### Bi2Se3 (R-3m): finding the pressure that gives a chosen lattice parameter a

We seek the pressure at which the lattice parameter a of Bi2Se3 (R-3m) comes to 4.197 Å, within 0.006 Å. Each run is a calculation with PBE+D3 in SIESTA 5.4.2. The settings open to calculation are 0, 1.5, 3 and 6 GPa.

The first run, at 0 GPa, gives 4.211 Å. At this stage the value is too high. Because pressure usually shortens the lattice parameters, the search moves to 1.5 GPa. The result is 4.180 Å. The search therefore finds no suitable setting. The target of 4.197 Å lies between the results of the adjacent settings 0 GPa and 1.5 GPa. Both lie outside the tolerance. The closer one is 0 GPa, which yields 4.211 Å. Interpolating linearly between the two gives about 0.7 GPa.